This search looks for the biaxial strain in the (001) plane giving ZnIn2Se4 (I-4) a density of 5.220 g/cm³, with a tolerance of 0.007 g/cm³. Each run is an r2SCAN calculation in the unnamed code. For reference, the available settings are 0, +0.75, +1.5 and +2.25 %, and no others.

Starting at +1.5 %, the result is 5.204 g/cm³.

+0.75 % was chosen next because stretching a crystal usually lowers its density and the last value was too low. It comes out at 5.239 g/cm³.

Search ends without a match. The target of 5.220 g/cm³ falls between the results for +0.75 % and +1.5 %, adjacent settings, and both miss by more than the tolerance. Best available: +1.5 %, giving 5.204 g/cm³. Linear interpolation puts the target at roughly +1.16 %.